Finding the biaxial strain in the (0001) plane that gives LuMnCoO4 (R3m) a chosen maximum atomic spin moment

I want to find the biaxial strain in the (0001) plane at which LuMnCoO4 (R3m) has a maximum atomic spin moment of 3.53 μB, within 0.01 μB. For this I use PBE in VASP 6.6.1. My calculations are limited to the following settings: -4.5, -3, -1.5 and 0 %.

The first run, at 0 %, gives 3.62 μB. My first run used a setting at one end of the range, and the value came out too high. That leaves settings on one side only, so I try -1.5 % next, which gives 3.57 μB. From a straight line through the two latest points I estimate about -2.7 %. So I run at -3 %, the nearest setting available, and find 3.53 μB. That meets the target 3.53 μB within the tolerance, and I stop.

All the runs I went through are set out below in the order in which they were done.

```
strain (%)  max. spin moment of an atom (μB)
0                                       3.62
-1.5                                    3.57
-3                                      3.53
```